Using LDA in the unnamed code, we will calculate the magnetocrystalline anisotropy per volume of 11 crystals that contain iron one by one until we find one at -0.20 MJ/m³, allowing a deviation of 0.01 MJ/m³. Here is the orbital moment of the most magnetic element of every candidate, taken from earlier calculations:

| candidate | orbital moment of the most magnetic element (μB) |
|---|---|
| ZnFe2Co4Si (P4/nmm) | 0.05 |
| AlFe7 (I4/mmm) | 0.04 |
| ZnFeCo2 (Heusler) | 0.05 |
| FeCu3Se4 (P-43m) | 0.07 |
| FeCu3Se2S2 (Cmm2) | 0.06 |
| Al3Fe5 (Cmmm) | 0.02 |
| FeCu3Se2S2 (P-42m) | 0.03 |
| AlFe3 (Fm-3m) | 0.04 |
| FeCo2Si (Heusler) | 0.07 |
| ZnFe2Co4Si (P4/mmm) | 0.05 |
| FeCu3S4 (P-43m) | 0.00 |

What do earlier results for crystals that contain iron tell us? Mostly, a higher orbital moment of the most magnetic element goes together with a higher magnetocrystalline anisotropy per volume, and we will let this guide the choice.

To start, we calculate FeCu3Se2S2 (P-42m) and obtain -0.13 MJ/m³.

The value lies above the target. A crystal with a lower orbital moment of the most magnetic element is therefore next: Al3Fe5, whose orbital moment of the most magnetic element is 0.02 μB. It gives -0.20 MJ/m³.

This crystal matches the target, which ends the search after two runs.